The biaxial strain in its plane at which Bi2TeSeS (single layer) reaches a given film height

At what biaxial strain in its plane does the film height of Bi2TeSeS (single layer) come to 7.068 Å, within 0.010 Å? This is answered by calculations with PBEsol, carried out in the unnamed code. Calculations exist at -1.5, -0.75, 0, +0.75 and +1.5 %. Settings in between were not run.

At 0 %, the first calculation gives 7.126 Å. The result lies above the target. To learn which way to go, a second run is made at +0.75 %, giving 7.066 Å. This is within the tolerance, and the search ends after two runs.